The question considered here is at which pressure the density of LuAl2BiO6 (Fm-3m) reaches 8.66 g/cm³, to within 0.02 g/cm³. It is answered by calculations with PBE in CP2K. Calculations can be performed only at the following settings: 0, 3, 6 and 9 GPa.

The initial run is made at 0 GPa. It gives 8.41 g/cm³. The value obtained so far is too low. Since pressure raises the density, the next run is made at 6 GPa, which gives 8.66 g/cm³. The result is thus close enough to the target, and the search is complete after two runs.